# A search among crystals that contain tin for a given minimum direct gap

Goal: find, among 9 crystals that contain tin, a crystal whose minimum direct gap is within 0.05 eV of 1.72 eV. The minimum direct gap of each candidate is calculated separately with LDA in FLEUR. Crystal structures were taken from earlier r2SCAN+D3(BJ) relaxations.

The mean atomic mass of each candidate is already known and listed below.

```
candidate	mean atomic mass (u)
MgSnO2 (P4mm)	43.8
PtSnSe2S2 (P2/m)	89.3
SnO2 (P6_3mc)	50.2
GeSn2Se6 (P-31m)	87.1
SnO (Pmn2_1)	67.4
ZrSn3S8 (P2/m)	58.7
ZnSn5O6 (Pmm2)	62.9
SnO (Cmce)	67.4
Sn2Se3S (P3m1)	84.4
```

Among crystals that contain tin, a higher mean atomic mass has mostly gone with a smaller minimum direct gap in earlier results, and the search uses this as a guide.

First, Sn2Se3S is calculated. Its minimum direct gap is 0.83 eV.

Since the value is below the target, the next candidate has a lower mean atomic mass: ZrSn3S8 at 58.7 u, giving 0.86 eV.

Too low. Next is MgSnO2, whose mean atomic mass is lower at 43.8 u. Result: 1.98 eV.

A linear estimate from the last two results points to a mean atomic mass near 47.3 u. The closest remaining candidate is SnO2, at 50.2 u, with 1.71 eV.

This crystal fits the requirement within the tolerance, which completes the search after four runs.